### Screening crystals of space group P-6m2 for a specified formation energy

To find a crystal with a formation energy of -1.329 eV/atom, within 0.040 eV/atom, among 9 crystals of space group P-6m2, the candidates are calculated successively with PBE in the unnamed plane-wave code.

For each candidate, the mean nearest-neighbour distance has been determined in earlier calculations. These values are collected below.

| candidate | mean nearest-neighbour distance (Å) |
|---|---|
| Ti6GaPb | 2.89 |
| Ru6WMo | 2.70 |
| TiNb3C2N2 | 2.19 |
| LiY6In | 3.39 |
| HfNbN2 | 2.23 |
| ZrCo6Si3Ge3 | 2.40 |
| Al4AsPTe3 | 2.63 |
| Al4PS3N | 2.34 |
| MnFe3 | 2.42 |

In earlier results for crystals of space group P-6m2, the mean nearest-neighbour distance and the formation energy mostly rise together, those with a larger mean nearest-neighbour distance having a higher formation energy. This serves as a guide to the choice.

For Ti6GaPb, the first candidate, the calculation yields -0.166 eV/atom. The result lies above the target. A candidate with a smaller mean nearest-neighbour distance is therefore selected, namely HfNbN2, at 2.23 Å, and its calculation yields -1.336 eV/atom. Accordingly, this is the crystal that was looked for, and no further candidates need be examined.